I looked for the biaxial strain in the (100) plane that gives Mn2Fe2Ni11Pd (Amm2) a volume per atom of 11.21 Å³, allowing 0.01 Å³ either way. The calculations use PBEsol in VASP. The available runs cover -1, 0, +1 and +2 % and nothing in between.

My first calculation is at 0 %. It gives 11.03 Å³.

At this point the value was too low, and it is known that stretching a crystal usually gives it more volume. Following that, I tried +2 %, which gave 11.21 Å³. This lies close enough to the target of 11.21 Å³, and I stopped after two runs.